Search over share of Cl replaced by Br for a chosen volume per atom in KCl (CsCl type)

This section records a search for the share of Cl replaced by Br that brings the volume per atom of KCl (CsCl type) to 30.172 Å³, with a tolerance of 0.200 Å³. All runs use PBEsol in Quantum ESPRESSO 7.5. Calculations are available only at the following settings: 0, 25, 50, 75 and 100 %.

The first setting tried is 0 %, and the value there is 25.859 Å³. The first run was made at a setting at one end of the range, and its value was too low, so only settings on one side remain. The next run therefore uses 25 %, which gives 27.009 Å³. On a straight line through the two latest runs, the target falls at about 94 %. At 100 %, the nearest setting, the value is 30.139 Å³. That is close enough to 30.172 Å³, and no further runs are made. In total three runs were needed.